# Candidates among point defects in crystals that contain bismuth with a prescribed change in volume per atom

A crystal with a change in volume per atom of -3.3 %, to within 0.1 %, is to be found among 10 point defects in crystals that contain bismuth. Each candidate is calculated in turn with PBE+D3(BJ) in VASP 6.6.1. The following table lists the candidates together with their distance to the site's neighbours, taken from earlier calculations.

```
candidate,crystal structure,defect,mean distance to neighbours (Å)
Bi3TeSe2,P-3m1,25% P,2.761
TaBiSe4,P-6m2,"Pb-doped, −1.5% biaxial strain in the (0001) plane, cell of 24 atoms",2.913
BiSb5Te6,P3m1,"S-doped, cell of 36 atoms",2.707
BiSbTe2S,R3m,14.3% Pb,2.874
Bi2Sb2Se3S3,R3m,"As-doped, cell of 30 atoms",2.938
Bi4Se3,R-3m,"Te-doped, +0.8% biaxial strain in the (0001) plane, cell of 28 atoms",3.171
BiSb2Te3,P3m1,"Cl-doped, cell of 36 atoms",2.975
Bi2TeI,R-3m,25% Br,2.966
Bi5Sb3,R3m,"Pb-doped, cell of 32 atoms",3.108
Bi3Te2Se,P3m1,"Br-doped, cell of 36 atoms",3.098
```

In the earlier results for point defects in crystals that contain bismuth, the change in volume per atom was mostly larger for crystals whose distance to the site's neighbours is larger. This trend guided the order in which candidates were examined.

1. For the first candidate, Cl-doped BiSb2Te3, a value of -0.1 % is found.
2. With the result too high, Bi3TeSe2 with 25% P is taken next, as its distance to the site's neighbours of 2.761 Å is smaller. It gives -3.3 %.

The target -3.3 % is thereby met, so this crystal was taken as the one looked for.